# Target density for WMo3N2 (Cm): search over the biaxial strain in the (001) plane

The aim is to find the biaxial strain in the (001) plane at which WMo3N2 (Cm) has a density of 11.835 g/cm³, to within 0.020 g/cm³. Calculations use r2SCAN in VASP 6.6.1. The choice of setting is limited to -4.5, -3, -1.5 and 0 %.

We start at 0 %. The result is 11.463 g/cm³. The last result is too low, and stretching a crystal usually lowers its density. The next setting is -3 %. It yields 11.674 g/cm³. A straight line through the last two runs reaches the target at about -5.3 %. The nearest available setting is -4.5 %. It gives 11.842 g/cm³. This is within the tolerance, so the search ends.